Task: find the pressure at which the elastic constant C12 of Ti3Al (P6_3/mmc) reaches 104 GPa, within 1 GPa. Each run calculates the elastic constant C12 with PBEsol in VASP. Each run must use one of the following settings: 0, 1.5, 3 and 4.5 GPa.

A first run at 0 GPa yields 93 GPa. The first run used an end of the available range and gave a value below the target. Only settings on one side remain, so 3 GPa is run next. It gives 102 GPa. Since the last step fell short, the next run goes on to 4.5 GPa and gives 107 GPa. The target 104 GPa lies between the results for the neighbouring settings 3 GPa and 4.5 GPa, but neither is within the tolerance. The closest is 3 GPa, with 102 GPa. A straight line between the two results reaches the target at about 3.6 GPa.

The table below lists all runs described above, in the order in which they were made.

| pressure (GPa) | C12 (GPa) |
|---|---|
| 0 | 93 |
| 3 | 102 |
| 4.5 | 107 |